Locating the biaxial strain in the (001) plane at which AlP (zinc blende) reaches a target in-plane stress

At which biaxial strain in the (001) plane does the in-plane stress of AlP (zinc blende) reach −0.91 GPa, within 0.10 GPa? This is answered with PBEsol calculations in VASP. The available settings are limited to -1, -0.5, +0.5 and +1 %.

Run 1 at +1 % yields 1.22 GPa. More stretching needs more tensile stress. With the value too high, the next run uses +0.5 % and gives 0.62 GPa. A straight line through the last two runs reaches the target at about −0.78 %. The nearest available setting, −1 %, gives −1.30 GPa. From a straight line through the two latest results, the target is expected near −0.70 %. At −0.5 %, the nearest setting available, the result is −0.64 GPa. Settings −1 % and −0.5 % are neighbours, and the target −0.91 GPa falls between their results. Both lie outside the tolerance, so no setting is accepted. −0.5 % comes closest, with −0.64 GPa. By linear interpolation the target corresponds to roughly −0.70 %.

The following table lists each of the runs above in the order in which they were carried out.

\begin{tabular}{lr}
\hline
strain (\%) & in-plane stress (GPa) \\
\hline
1 & 1.22 \\
0.5 & 0.62 \\
-1 & -1.30 \\
-0.5 & -0.64 \\
\hline
\end{tabular}